The search concerns NiCu3Ag2Sn2 (R3m) and asks which pressure brings its lattice parameter c to 21.97 Å, within 0.02 Å. The answer is obtained from PBE calculations in the unnamed code. Calculations are available only at 0, 1.5, 3 and 4.5 GPa.

The search begins at 3 GPa, where the result is 22.08 Å.

The value obtained so far is too high. Since pressure usually shortens the lattice parameters, the next setting is 4.5 GPa, which gives 21.96 Å.

This lies within the tolerance, and no further runs are required.

If interpolated between the runs, a value of exactly 21.97 Å is obtained at approximately 4.38 GPa.